### Finding the biaxial strain in the (001) plane that gives AlGa3O6 (Cm) the wanted mean nearest-neighbour distance

I wanted to find the biaxial strain in the (001) plane at which AlGa3O6 (Cm) had a mean nearest-neighbour distance of 1.862 Å, to within 0.001 Å, and ran PET-OMat-S calculations in UPET to find it. The set of settings open to calculation was -1.6, -0.8, 0, +0.8 and +1.6 %, and nothing else.

At 0 %, the first result was 1.853 Å. With the result too low, I used the fact that stretching a crystal usually moves its atoms apart to pick the side of the next step. +0.8 % gave 1.857 Å. A linear estimate from the previous two points gave about +1.80 %. I ran the nearest available setting, +1.6 %, which gave 1.861 Å. That was within the tolerance of the target, so the search stopped there.